Identifying a crystal with a set minimum direct gap among films that contain tin

One at a time, 10 films that contain tin are calculated with PBE in VASP until one gives a minimum direct gap of 2.0 eV within 0.1 eV. Earlier calculations give the mean nearest-neighbour distance of each candidate, as listed below.

```
candidate           crystal structure                    film  mean nearest-neighbour distance (Å)
CdMoSnO6(11-20)                  P312                  10.7 Å                                1.933
MgSnTeC(11-20)                    R3m                   5.8 Å                                2.159
Zr2SnO6(010)                        –  8 Å, Sn at the surface                                2.027
Mg2Sn2BiAs3(11-20)                  –  9 Å, Bi at the surface                                2.627
Mg2Sn2As3P(11-20)                   –   9 Å, P at the surface                                2.552
SnPbSeS(11-20)                    R3m                   4.3 Å                                2.695
SnTe(001)                   rock salt                   9.6 Å                                3.101
TiSnO4(110)                    I4_1md                   4.7 Å                                1.894
SnPbTeS(100)                     Pmmn                   4.4 Å                                2.746
HfSnO4(100)                      Cmmm                  13.7 Å                                2.040
```

Within films that contain tin, previous results link a larger mean nearest-neighbour distance mostly to a smaller minimum direct gap. The next candidate is chosen with this in mind.

The first candidate, HfSnO4(100), gives a minimum direct gap of 1.4 eV.

Next is TiSnO4(110), whose mean nearest-neighbour distance of 1.894 Å is smaller. Its result is 2.5 eV.

A straight line through the last two results puts the target at a mean nearest-neighbour distance of about 1.960 Å. Closest among those left is CdMoSnO6(11-20) (1.933 Å), which gives 1.9 eV.

Since this agrees with the target of 2.0 eV, the search ends with this crystal.